At what pressure does the volume per atom of SrO (rock salt) come to 14.55 Å³, within 0.10 Å³? This is answered by calculations with SevenNet-0+D3(BJ), carried out in SevenNet. Within this data set, results can only be looked up at 0, 5, 10 and 20 GPa.

A first run is made at 0 GPa. It gives 17.20 Å³. The current value is too high, and pressure lowers the volume per atom. The search therefore moves to 10 GPa, which gives 15.59 Å³.

A straight line through the last two runs reaches the target at about 16.5 GPa. The nearest available setting is 20 GPa, which gives 14.51 Å³. This meets the target of 14.55 Å³ within the tolerance. The search took three runs in total.